The density of crystals that contain nitrogen and the search for a target value

The aim was to find, among 10 crystals that contain nitrogen, a crystal with a density of 3.687 g/cm³ within 0.200 g/cm³. Calculations used PBE in CP2K, one candidate after another. For each candidate, the table gives the known mean atomic mass.

<table>
<tr><th>candidate</th><th>structure</th><th>mean atomic mass (u)</th></tr>
<tr><td>Zr2MoN3</td><td>P-3m1</td><td>53.4</td></tr>
<tr><td>AlGaPN</td><td>P3m1</td><td>35.4</td></tr>
<tr><td>Zr2Ti3N5</td><td>Immm</td><td>39.6</td></tr>
<tr><td>TiSiSN2</td><td>Cm</td><td>27.2</td></tr>
<tr><td>AlGa5P3N3</td><td>Cm</td><td>42.5</td></tr>
<tr><td>TaMoN2</td><td>P-3m1</td><td>76.2</td></tr>
<tr><td>SrTiN2</td><td>P-6m2</td><td>40.9</td></tr>
<tr><td>Y2AlGa2InN6</td><td>P1</td><td>45.3</td></tr>
<tr><td>YScInN3</td><td>I4mm</td><td>48.5</td></tr>
<tr><td>Sc2GaInN4</td><td>R-3m</td><td>41.3</td></tr>
</table>

Earlier results for crystals that contain nitrogen show that those with a higher mean atomic mass mostly have a higher density. We used this to guide the choice.

We began with Y2AlGa2InN6, which gives 5.292 g/cm³. The result exceeds the target. AlGaPN, with its lower mean atomic mass of 35.4 u, gives 3.808 g/cm³. AlGaPN meets the target with 3.808 g/cm³, after two runs.